## Matching a wanted longitudinal speed of sound among crystals that contain cobalt

Which of 12 crystals that contain cobalt has a longitudinal speed of sound of 5.746 km/s, within 0.080 km/s? We calculate the longitudinal speed of sound of one candidate at a time with r2SCAN in the unnamed plane-wave code. Each candidate's mean nearest-neighbour distance comes from earlier calculations and appears in the table below.

```
candidate,mean nearest-neighbour distance (Å)
Mn4Co3Pd (P4/mmm),2.504
NbCo6Mo (P-6m2),2.459
Mn4Co3Pt (P4/mmm),2.503
Ti3Co4Ag (R-3m),2.453
LiCo2Sn (Heusler),2.545
Ti3Co4Rh (R-3m),2.392
Al2CoAg (Heusler),2.604
Co2C (Pnnm),1.882
LiCoO2 (R-3m),1.956
CoSn (P6/mmm),2.590
CoCu3 (Cu3Au type),2.538
Al4GaCo5 (P4/mmm),2.447
```

For crystals that contain cobalt, earlier results link the two properties in opposite directions: where the mean nearest-neighbour distance is larger, the longitudinal speed of sound is mostly lower. That pattern steers the search. We begin with Al2CoAg, which gives 5.635 km/s. The result falls short. The next candidate, CoSn, has a smaller mean nearest-neighbour distance of 2.590 Å and yields 5.330 km/s. Here the rule of thumb fails: CoSn lands further from the target, and the mean nearest-neighbour distance proves only a rough guide. The search continues. Since the value lies below the target, we choose NbCo6Mo for its smaller mean nearest-neighbour distance, 2.459 Å. Its result is 6.858 km/s. A linear estimate places the target at a mean nearest-neighbour distance of about 2.554 Å. The candidate nearest to that is LiCo2Sn, at 2.545 Å, and it gives 5.550 km/s. Drawing a straight line through the latest two points, we expect the target at a mean nearest-neighbour distance of about 2.532 Å. CoCu3, with 2.538 Å, is the nearest choice and returns 5.228 km/s. CoCu3 goes the wrong way, which shows that the mean nearest-neighbour distance alone does not decide the outcome. We carry on. To raise the value, we try Mn4Co3Pt, with a mean nearest-neighbour distance of 2.503 Å, which is smaller. It returns 5.789 km/s. With that, the search finds its crystal and ends.